## A crystal with a specified formation energy from among crystals of space group P6_3/mmc

The aim was to identify, among 12 crystals of space group P6_3/mmc, a crystal whose formation energy is -1.7224 eV/atom to within 0.0700 eV/atom, with each candidate calculated in turn by PBE in the unnamed plane-wave code. The table below gives the known mean atomic mass for all candidates.

| candidate | mean atomic mass (u) |
|---|---|
| Ti2AlC | 33.68 |
| CaLaSn | 99.23 |
| LiInO2 | 38.44 |
| Cd2Bi | 144.60 |
| SiO2 | 20.03 |
| Ca2Sn | 66.29 |
| TiMo2N3 | 46.96 |
| CsNiCl3 | 59.59 |
| MgS2 | 29.48 |
| Ta6In5 | 150.89 |
| InCuSe2 | 84.08 |
| LiCuS | 34.18 |

The choice among the candidates is guided by earlier results for crystals of space group P6_3/mmc, in which a higher mean atomic mass mostly came with a higher formation energy. We began with Ca2Sn, whose formation energy comes out as -0.6461 eV/atom. With the result above the target, we turned to MgS2, whose mean atomic mass of 29.48 u is lower, and found -0.8450 eV/atom. The value lies above the target, and the next candidate, SiO2, has a lower mean atomic mass of 20.03 u. It yields -2.7710 eV/atom. The search therefore concludes without finding a suitable crystal. According to the guiding rule and the values obtained so far, the mean atomic mass of the wanted crystal should lie between 20.03 u and 29.48 u, but every untried candidate lies outside this window. The nearest value, -0.8450 eV/atom, was found for MgS2.